Which of these 9 crystals of three elements reaches a volume per atom of 27.1 Å³? A miss of up to 0.6 Å³ is allowed. We compute the volume per atom of one candidate after another, using r2SCAN in VASP. The mean atomic mass of each candidate is known in advance. Here it is.

| candidate | structure | mean atomic mass (u) |
|---|---|---|
| Li2CN2 | I4/mmm | 10.8 |
| In3SbAs2 | P2/m | 102.7 |
| K2TaCl6 | Fm-3m | 52.4 |
| TiAl2Co | R3m | 40.2 |
| Sc3GaH12 | R-3m | 13.5 |
| CsBaI3 | Cmcm | 130.2 |
| Si2GeSn | R3m | 61.9 |
| Hf3CN2 | Cmmm | 95.9 |
| Zr3TiN4 | P4/mmm | 47.2 |

We use a rule from earlier results for crystals of three elements. A higher mean atomic mass usually comes with a larger volume per atom. This guides the choice.

The first candidate is CsBaI3. Its volume per atom comes out at 53.0 Å³. A lower mean atomic mass should bring the value down. So we try K2TaCl6, at 52.4 u. The result is 26.7 Å³. This is the crystal we were looking for.